**Screening point defects in crystals that contain silicon for a given maximum gap near the Fermi level**

One candidate at a time, PBEsol calculations in the unnamed plane-wave code give the maximum gap near the Fermi level of 10 point defects in crystals that contain silicon, until one reaches 1.798 eV within 0.200 eV.

The table lists the distance to the site's neighbours of every candidate, taken from earlier calculations.

| candidate | crystal structure | defect | mean distance to neighbours (Å) |
|---|---|---|---|
| SiGe3Sn2N8 | Cm | Sb-doped, cell of 28 atoms | 2.0984 |
| Mg2SiO4 | P-3m1 | Ga-doped, cell of 42 atoms | 1.8550 |
| SiGeN2O | P2_1 | Ga-doped, cell of 30 atoms | 1.8732 |
| InCuSiSe4 | I-4 | B-doped, cell of 35 atoms | 2.0686 |
| SiGe | Cm | Bi-doped, cell of 36 atoms | 2.6971 |
| SiO2 | rutile | Cd-doped, cell of 48 atoms | 2.0432 |
| ZnSiO3 | Imm2 | N-doped, cell of 50 atoms | 1.9482 |
| Bi2SiO5 | Cmc2_1 | H-doped, cell of 32 atoms | 1.5181 |
| ZrHfSi2O8 | I-4m2 | Ge-doped, cell of 48 atoms | 1.7384 |
| Al2SiGeO7 | Cm | 7.14% F | 1.7191 |

For point defects in crystals that contain silicon, previous calculations show a trend: as the distance to the site's neighbours rises, the maximum gap near the Fermi level mostly falls. A larger distance to the site's neighbours therefore suggests a smaller maximum gap near the Fermi level.

1. The calculation for B-doped InCuSiSe4, the first candidate, gives 1.079 eV.
2. Too low. The next candidate should have a smaller distance to the site's neighbours, so we take N-doped ZnSiO3 (1.9482 Å). Its result is 1.688 eV.

This result lies within the tolerance, which identifies the crystal being searched for.